## Choice of a crystal among crystals of four elements by formation energy

Which of 12 crystals of four elements has a formation energy of -2.846 eV/atom, within 0.100 eV/atom? The formation energy is calculated with r2SCAN in VASP, one candidate at a time. The mean nearest-neighbour distance of each candidate is known from earlier calculations and is listed below.

| candidate | structure | mean nearest-neighbour distance (Å) |
|---|---|---|
| V2GaInO8 | P-1 | 1.820 |
| LiGaPtCl6 | P-31c | 2.418 |
| AlGa2SbAs2 | Cm | 2.487 |
| Y3Al3Ga2N8 | Pm | 1.962 |
| Sr2HfCrO6 | Fm-3m | 2.104 |
| Zr2SiGeO8 | Imm2 | 1.856 |
| Ba2H3NO6 | P-62m | 1.369 |
| Mg3Zn3Cd2S8 | Cmm2 | 2.402 |
| CsRb3Na2O6 | Pmm2 | 2.087 |
| YAl3InN5 | Imm2 | 2.082 |
| Ca2TiSnO6 | Pmm2 | 2.026 |
| In6SbAs4P | Pm | 2.631 |

For crystals of four elements, earlier results link a larger mean nearest-neighbour distance to a higher formation energy in most cases. The choice of the next candidate follows this trend. For the first candidate, LiGaPtCl6, the formation energy comes out as -0.999 eV/atom. To lower the result, a crystal with a smaller mean nearest-neighbour distance is taken: Zr2SiGeO8 (1.856 Å). Its result is -2.925 eV/atom. The result lies within the tolerance, so this crystal is the one sought. The search took two runs.